Among 10 point defects in crystals that contain aluminium, one with a maximum gap near the Fermi level of 0.412 eV, within 0.080 eV, is wanted. Calculations with PBEsol in VASP treat one candidate at a time. The distance to the site's neighbours of each candidate has been calculated before. The table that follows reports these results.

| candidate | crystal structure | defect | mean distance to neighbours (Å) |
|---|---|---|---|
| GaAlAs2 | P3m1 | Sn-doped, −0.8% biaxial strain in the (0001) plane, cell of 36 atoms | 2.609 |
| Na2LiAlH6 | Fm-3m | Ag-doped, cell of 40 atoms | 1.928 |
| YScAl2N4 | P2/m | Mg-doped, cell of 32 atoms | 2.273 |
| AlCdAsSe | R3m | Hg-doped, cell of 28 atoms | 2.641 |
| AlN | zinc blende | 12.5% Co | 1.929 |
| AlB2Sb2As | P3m1 | Sn-doped, cell of 24 atoms | 2.305 |
| Sc3AlN4 | I4/mmm | Pb-doped, cell of 32 atoms | 2.362 |
| MgZnAl4O8 | F-43m | 3.12% N | 1.948 |
| Al3Ga3As4P2 | P3m1 | Ti-doped, cell of 36 atoms | 2.440 |
| ScAl3O6 | R3 | Co-doped, cell of 40 atoms | 1.956 |

Among point defects in crystals that contain aluminium, a larger distance to the site's neighbours has in earlier results mostly gone together with a smaller maximum gap near the Fermi level. The search draws on this tendency. We begin with Ti-doped Al3Ga3As4P2, which gives 0.274 eV. The next candidate, Pb-doped Sc3AlN4, has a smaller distance to the site's neighbours of 2.362 Å, since the last result was too low. It gives 0.429 eV. This meets the target of 0.412 eV within the tolerance. The crystal sought has been found after two runs.